Among 12 crystals of space group P-4m2 that contain chlorine, the task is to find a crystal whose effective electron mass is 0.439 mₑ to within 0.010 mₑ. The effective electron mass is calculated with PBE, in VASP 6.6.1, candidate by candidate.

Below is the band gap of each candidate, taken from earlier calculations.

```
candidate	band gap (eV)
Cs2Sn2I3Cl3	0.759
Cs2Cd2I3Cl3	0.307
K2Cd2I3Cl3	1.080
Cs2Ge2I3Cl3	0.774
Cs2Pb2I3Cl3	1.887
Cs2Sr2I3Cl3	3.929
Tl2Cd2I3Cl3	0.757
Cs2Pb2Br3Cl3	1.967
Cs2Sr2Br3Cl3	4.502
Cs2Ba2Br3Cl3	4.104
Rb2Cd2I3Cl3	0.353
Cs2Ge2Br3Cl3	0.906
```

The choice is guided by earlier results for crystals of space group P-4m2 that contain chlorine: where the band gap is larger, the effective electron mass is mostly larger too.

1. Starting with K2Cd2I3Cl3, the calculated effective electron mass is 0.297 mₑ.
2. The result falls short, so a larger band gap is tried: Cs2Pb2Br3Cl3, at 1.967 eV, gives 0.256 mₑ.
3. Cs2Pb2Br3Cl3 runs against the expected trend and moves away from the target. Other factors besides the band gap play a part. The search continues. As the value is below the target, Cs2Ba2Br3Cl3 is chosen next for its larger band gap of 4.104 eV. It yields 0.438 mₑ.

Close enough to 0.439 mₑ, so this crystal is the one looked for.